I tried to identify which of 12 films that contain lanthanum has a work function matching 3.713 eV within 0.040 eV. For this I ran PBE calculations in Quantum ESPRESSO, one candidate at a time. I started from earlier calculations of the mean nearest-neighbour distance, which I collected for all candidates in this table:

\begin{tabular}{lrrr}
\hline
candidate & crystal structure & film & mean nearest-neighbour distance (Å) \\
\hline
LaPd2Si2(100) & I4/mmm & 8.6 Å & 2.5788 \\
LaNiSi(110) & I4\_1md & 7.4 Å & 2.5070 \\
La2CuO4(100) & I4/mmm & 4.0 Å & 2.1184 \\
LaPd2As2(100) & I4/mmm & 6.5 Å & 2.6501 \\
La3Ga(111) & Cu3Au type & 8.6 Å & 3.3062 \\
CaLaSi2(001) & – & 8 Å, La at the surface & 2.7565 \\
La3Y(0001) & – & 9 Å, La at the surface & 3.6500 \\
La2BiO2(100) & I4/mmm & 4.1 Å & 2.5156 \\
La3ScIn2(10-10) & P-3m1 & 9.6 Å & 3.2401 \\
LaGa2(10-11) & – & 9 Å, Ga at the surface & 2.7507 \\
LaRh2As2(100) & P4/nmm & 4.3 Å & 2.5538 \\
LaAl3Au(100) & I4mm & 6.6 Å & 2.7247 \\
\hline
\end{tabular}

For films that contain lanthanum, earlier results suggest that the work function is mostly smaller when the mean nearest-neighbour distance is larger. I used this rule to pick candidates.

The first candidate I calculated was La3Ga(111), and its work function came out as 2.991 eV.

This was too low, so I chose a crystal with a smaller mean nearest-neighbour distance next: LaAl3Au(100), whose mean nearest-neighbour distance is 2.7247 Å. It gave 3.911 eV.

I drew a straight line through my last two results, which reaches the target at a mean nearest-neighbour distance of roughly 2.8498 Å. I therefore chose CaLaSi2(001), whose mean nearest-neighbour distance is 2.7565 Å, and got 2.577 eV.

To bring the result up, I went to LaGa2(10-11), which has a smaller mean nearest-neighbour distance (2.7507 Å). Its result was 3.741 eV.

So this is the crystal I was searching for, and I stopped at this point.